### Minimum direct gap of Mg3Al2N4 (C2/c) as a function of strain along [001] under uniaxial stress

This search varies the strain along [001] under uniaxial stress for Mg3Al2N4 (C2/c). The target is a minimum direct gap of 2.987 eV, give or take 0.007 eV. The calculations use vdW-DF in SIESTA 5.4.2. Before these calculations, the structures had been relaxed with PBE. We can run at -3, -1.5, 0, +1.5 and +3 %. No other settings are possible.

The first run, at -1.5 %, gives 2.973 eV.

The value is below the target. The direction is not yet known, so a second run follows at -3 %. It gives 3.006 eV. No setting meets the target. The results for the neighbours -3 % and -1.5 % bracket 2.987 eV, but both miss the tolerance. The nearest is -1.5 %, at 2.973 eV. Linear interpolation puts the target near -2.1 %.